This experiment determines, with PBE in VASP 6.6.1, the biaxial strain in the (111) plane at which BaTaO3 (cubic perovskite) has a maximum zone-centre phonon frequency without LO shift within 3 cm⁻¹ of 503 cm⁻¹. The available settings are limited to -1.5, 0, +1.5 and +3 %, and each run uses one of these.

The first run is made at 0 % and gives 536 cm⁻¹. The value exceeds the target, and one run does not show which way to go, so +3 % is tried next. It gives 503 cm⁻¹. The value is within the tolerance, which ends the search after two runs.